**Finding the biaxial strain in the (001) plane that gives HfTiPb2O6 (P4mm) a target mean nearest-neighbour distance**

We look for the biaxial strain in the (001) plane that brings the mean nearest-neighbour distance of HfTiPb2O6 (P4mm) to 2.036 Å, allowing a deviation of 0.002 Å. Each run uses SCAN in VASP. The available settings are -2, -1, 0, +1 and +2 %, and no other values can be run.

A first run is made at +1 %, and it gives 2.045 Å. It is known that stretching a crystal usually moves its atoms apart. Since the value so far is too high, this points the search toward 0 %, and that setting gives 2.036 Å. That result is close enough to 2.036 Å, and the search stops after two runs.